### Finding a crystal with a wanted substitution energy among sulfur-doped crystals

Target: a substitution energy of −0.845 eV, within 0.200 eV, among 13 sulfur-doped crystals. Candidates are computed one by one using SevenNet-l3i5 in SevenNet 0.13.0.

The table lists the distance to the site's neighbours of each candidate, taken from earlier calculations.

| candidate | crystal structure | defect | mean distance to neighbours (Å) |
|---|---|---|---|
| WP2 | Cmc2_1 | S-doped, cell of 36 atoms | 2.181 |
| SiO2 | P6_322 | S-doped, cell of 36 atoms | 2.086 |
| MgGeN2 | R-3m | S-doped, cell of 28 atoms | 2.368 |
| Ta5NbN3 | Cm | S-doped, cell of 27 atoms | 2.350 |
| K2PtCl4 | P4/mmm | S-doped, cell of 28 atoms | 2.158 |
| SiGe | P2_1/m | S-doped, −1.2% biaxial strain in the (001) plane, cell of 32 atoms | 2.493 |
| BaCd2P2 | P-3m1 | S-doped, cell of 30 atoms | 2.847 |
| B3PC6N2 | P1 | S-doped, cell of 48 atoms | 1.817 |
| Si2GeN4 | Imma | S-doped, cell of 28 atoms | 2.226 |
| Si3N4 | P6_3/m | S-doped, cell of 42 atoms | 2.122 |
| Si5GeN8 | I-4 | S-doped, cell of 28 atoms | 2.147 |
| InN | wurtzite | S-doped, cell of 36 atoms | 2.493 |
| ZrHf2Ta3N6 | P3m1 | S-doped, cell of 48 atoms | 2.415 |

Earlier results show that, for sulfur-doped crystals, the substitution energy is mostly lower when the distance to the site's neighbours is larger. This guides which candidate comes next.

For S-doped Si5GeN8, the first candidate, the result is 3.481 eV. Too high. Next is S-doped BaCd2P2, with the larger distance to the site's neighbours of 2.847 Å, giving −0.979 eV. This lies close enough to the target of −0.845 eV, which makes this crystal the answer.